**Finding a crystal with the wanted minimum direct gap among crystals that contain aluminium**

The target was a minimum direct gap of 5.215 eV, within 0.200 eV, and the candidates were 8 crystals that contain aluminium. I calculated them one at a time with LDA in VASP 6.6.1.

The table below gives the known mean atomic mass of each candidate.

| candidate | mean atomic mass (u) |
|---|---|
| Al6SbAs5 (P3m1) | 55 |
| AlAuO2 (R-3m) | 64 |
| NaAlH2CO5 (Imma) | 14 |
| AlInAs2 (R3m) | 73 |
| AlInO3 (R3c) | 38 |
| Al2GaInO6 (R3) | 33 |
| AlBN2 (P-4m2) | 16 |
| Cs2NaAlF6 (Fm-3m) | 43 |

In earlier results for crystals that contain aluminium, the minimum direct gap was mostly smaller when the mean atomic mass was higher, which I used to pick the next candidate.

The first candidate was Al2GaInO6, and its minimum direct gap came out as 3.300 eV.

Since the value was too low, I went for AlBN2, with a lower mean atomic mass of 16 u. It came out at 2.965 eV.

The step to AlBN2 led away from the target, against expectation, so the mean atomic mass did not tell the whole story. The search continued. Since the value was too low, I went for NaAlH2CO5, with a lower mean atomic mass of 14 u. It came out at 5.149 eV.

That was within the tolerance of the target, so this crystal was the one I was looking for.